The question is this. At which biaxial strain in the (100) plane does the density of Ta2O5 (Pmm2) reach 8.431 g/cm³, within 0.020 g/cm³? We answer it with calculations using PET-OMAD-S+D3(BJ) in UPET. The choice is restricted. Runs are possible at 0, +1, +2 and +3 %, and not at values in between.

We start at 0 %. The result is 8.571 g/cm³.

Here the result is too high. Since stretching a crystal usually lowers its density, we can tell where to look rather than guess. The next run uses +2 %, and it yields 8.280 g/cm³.

The last two runs define a straight line. It meets the target at about +1.0 %, so we take the nearest setting, +1 %. The result is 8.424 g/cm³.

We are now within the tolerance, and the search is complete.